The question here is which biaxial strain in the (110) plane sets the band gap of NaCl (rock salt) to 5.016 eV, within 0.003 eV, and we answer it with PBE calculations in Elk. The available settings are -1.2, 0, +1.2 and +2.4 %, and no others.

At −1.2 %, the first run yields 5.025 eV.
A first result above the target at the outermost setting leaves only one direction open. The search therefore turns to +1.2 % and finds 4.914 eV.
The target lies between the results at −1.2 % and +1.2 %, so we try 0 %, which lies between them, and obtain 5.009 eV.
Neither −1.2 % nor 0 % gives a result within the tolerance, although the target of 5.016 eV lies between them and no setting exists in between. The nearest result belongs to 0 %, with 5.009 eV, and a straight line through both results meets the target at approximately −0.5 %.